Search over biaxial strain in the (001) plane for a target volume per atom of Si2N2O (Cmc2_1)

For Si2N2O (Cmc2_1), the biaxial strain in the (001) plane is varied until the volume per atom is within 0.03 Å³ of 12.19 Å³. All runs use PBEsol in the unnamed plane-wave code. No runs are provided outside the set 0, +1, +2 and +3 %.

At 0 %, the first calculation yields 11.97 Å³.
Value so far: too low. Physically, stretching a crystal usually gives it more volume. The search therefore moves to +2 %, with the result 12.37 Å³.
A linear estimate based on the last two runs gives +1.1 %. The closest available setting is +1 %. It yields 12.18 Å³.
This value meets the target within the tolerance, and the search is finished after three runs.

Table of runs, in the order performed:

| strain (%) | volume per atom (Å³) |
|---|---|
| 0 | 11.97 |
| 2 | 12.37 |
| 1 | 12.18 |